A crystal with a set maximum zone-centre phonon frequency without LO shift among crystals of three elements

This search looks for a maximum zone-centre phonon frequency without LO shift of 304.53 cm⁻¹, within 20.00 cm⁻¹, among 15 crystals of three elements, calculating one candidate at a time with PW91 in GPAW.

Each candidate's mean atomic mass is known in advance and listed below.

```
candidate         structure  mean atomic mass (u)
AlNi2W              Heusler                  82.1
BaZrO3     cubic perovskite                  55.3
Ga3As2P                Imm2                  65.0
LiZnN          half-Heusler                  28.8
LaH2F                P6/mmm                  40.0
HgCdTe2               P-4m2                 142.1
GaAlN2                  R3m                  31.2
AlBAs2                  R3m                  46.9
BaTiO3     cubic perovskite                  46.6
Ga2AsP                  R3m                  61.3
GaInP2                P-4m2                  61.6
TiAlNi2             Heusler                  48.1
GaInSb2               P-4m2                 107.0
LuPtSb         half-Heusler                 163.9
ZrNiSn         half-Heusler                  89.5
```

Among crystals of three elements, earlier results link a higher mean atomic mass to a lower maximum zone-centre phonon frequency without LO shift in most cases. The search uses this. The first run, on AlBAs2, yields 619.69 cm⁻¹. This is too high, so the next candidate has a higher mean atomic mass: ZrNiSn, at 89.5 u. It gives 220.21 cm⁻¹. A linear estimate gives a mean atomic mass of about 80.5 u for the target. Among those left, AlNi2W with 82.1 u is closest, and its value is 293.20 cm⁻¹. That matches the target of 304.53 cm⁻¹, so this is the crystal sought. The search ends after three runs.